We look for a crystal among 15 crystals that contain platinum with a formation energy of -0.373 eV/atom. A result within 0.030 eV/atom counts. Each candidate is calculated on its own with rev-vdW-DF2 in VASP 6.6.1. The table below gives the known mean atomic mass of every candidate.

```
candidate           mean atomic mass (u)
TiPtSe2S2 (P3m1)                    77.5
PtSeS (P3m1)                       102.0
V2PtSnSe8 (P3m1)                    87.3
MnPtAs (P4_2/mmc)                  108.3
HfPt3Te4Se4 (P3m1)                 132.5
PtBrCl (Cc)                        103.5
Pt3WTe8 (Imm2)                     149.2
PtGe2Se2S4 (P-3m1)                  69.6
PtSn4S10 (P-3m1)                    66.0
PtTeSe (P-3m1)                     133.9
LaAl3Pt (I4mm)                      83.0
Pt8TeSe7 (R3m)                     140.1
TaPtS4 (P2/m)                       84.0
PtWS4 (P-3m1)                       84.5
ZrPtSnSe6 (R3)                      97.6
```

For crystals that contain platinum, earlier results show that the mean atomic mass and the formation energy mostly rise together. So a higher mean atomic mass points to a higher formation energy. I chose candidates with this in mind.

1. The search begins with TaPtS4. Its formation energy is -0.705 eV/atom.
2. This is too low. So we pick a crystal with a higher mean atomic mass: MnPtAs, with 108.3 u. It gives -0.054 eV/atom.
3. The last two results give a linear estimate of about 96.4 u for the mean atomic mass. Among those left, ZrPtSnSe6 is nearest, at 97.6 u. It gives -0.616 eV/atom.
4. A linear estimate from the last two results gives a mean atomic mass of about 102.2 u. PtSeS is the closest of the remaining candidates, with 102.0 u. It gives -0.419 eV/atom.
5. Since the result is too low, we look for a higher mean atomic mass. PtBrCl has 103.5 u. Its result is -0.380 eV/atom.

It meets the target within the tolerance. The search needed five runs to find this crystal.